The search concerned Li2S (antifluorite): at which pressure would its band gap be 3.03 eV, within 0.02 eV? It was carried out with WC in Elk 10.4.9. The atomic positions and cells had been relaxed with PBEsol before the present calculations were made. Only the settings 0, 5, 10, 15 and 20 GPa were open to calculation.

A first run was made at 20 GPa. It gave 2.86 eV. The opening run sat at the limit of the available settings and fell short of the target. With every remaining setting lying on one side, 10 GPa followed and gave 3.03 eV. The result was therefore close enough to the target of 3.03 eV, and no further runs were made.